## Tuning CaS (rock salt) to a target density by way of the share of Ca replaced by Ba

Goal: find the share of Ca replaced by Ba at which the density of CaS (rock salt) reaches 3.557 g/cm³, within 0.090 g/cm³. Calculations with PET-OMAD-S in UPET answer this. We can run at 0, 25, 50, 75 and 100 %, nothing in between.

First run at 100 % gives 4.403 g/cm³. Result too high at the extreme setting used first. Only one side is left to try, starting with 75 %: 4.023 g/cm³.

Following a straight line through the last two runs, about 44 % should hit the target. At 50 %, the nearest setting available, the result is 3.609 g/cm³. The search ends with this run, as the result lies within the tolerance.